# Adjusting biaxial strain in the (0001) plane to reach a set minimum direct gap for ScInO3 (R-3)

PBEsol calculations in VASP are used to find at which biaxial strain in the (0001) plane the minimum direct gap of ScInO3 (R-3) equals 3.015 eV, within 0.009 eV. The accessible settings are limited to -1, -0.5, 0, +0.5 and +1 %, and no intermediate values can be run.

Starting at +1 %, the result is 2.964 eV.

Because the opening run used the extreme setting and fell short of the target, the remaining options all lie on one side of it. Next in line is +0.5 %, with a result of 3.010 eV.

That result lies within the tolerance, so the search stops here after two runs.